How strain along [010] under uniaxial stress controls the volume per atom of In4Cu4Se7S (Imm2)

Calculations in GPAW with PBEsol are used here. They should find the strain along [010] under uniaxial stress at which In4Cu4Se7S (Imm2) reaches a volume per atom of 23.485 Å³, within 0.020 Å³. Only a limited set of settings is available. It consists of -3.6, -2.4, -1.2 and 0 %.

Run one is at −3.6 %. It yields 23.378 Å³. Here the result is too low. It is known that stretching a crystal usually gives it more volume. Following this, we try −1.2 %. It yields 23.588 Å³. A straight line through the last two runs reaches the target near −2.4 %. The closest available setting is −2.4 %. It gives 23.485 Å³. The result matches 23.485 Å³ within the tolerance. We stop here.